# Searching crystals of space group I-4m2 for a chosen effective hole mass

We search among 12 crystals of space group I-4m2 for one with an effective hole mass of 3.0 mₑ within 0.1 mₑ, computing one candidate after the other with mBJ in VASP. The calculations start from structures already relaxed with PBEsol.

From earlier calculations we already know the minimum direct gap of every candidate. The table collects these values.

```json
[
  {"candidate": "In2BP3", "minimum direct gap (eV)": 1.02},
  {"candidate": "Zn2CdSe2S", "minimum direct gap (eV)": 2.56},
  {"candidate": "ZnCd2Se3", "minimum direct gap (eV)": 2.12},
  {"candidate": "Zn3Te2Se", "minimum direct gap (eV)": 2.34},
  {"candidate": "Cd2HgSe3", "minimum direct gap (eV)": 1.22},
  {"candidate": "Al2BP3", "minimum direct gap (eV)": 1.77},
  {"candidate": "Mg3ZnCd4Te8", "minimum direct gap (eV)": 2.31},
  {"candidate": "Zn4CdS5", "minimum direct gap (eV)": 3.37},
  {"candidate": "HfTiSiGeO8", "minimum direct gap (eV)": 3.70},
  {"candidate": "In3SbP2", "minimum direct gap (eV)": 0.73},
  {"candidate": "ZrHfSiGeO8", "minimum direct gap (eV)": 6.11},
  {"candidate": "TiSiSn2O8", "minimum direct gap (eV)": 3.86}
]
```

We let earlier results guide the choice: for crystals of space group I-4m2, the effective hole mass is mostly larger where the minimum direct gap is larger.

First we compute In3SbP2 and find an effective hole mass of 0.2 mₑ. Since the value is too low, we choose Zn2CdSe2S, with a larger minimum direct gap of 2.56 eV, and obtain 0.5 mₑ. Too low, so we turn to a larger minimum direct gap and pick HfTiSiGeO8 (3.70 eV). The result is 3.1 mₑ. That matches the target 3.0 mₑ within the tolerance, and the search stops at this crystal after three runs.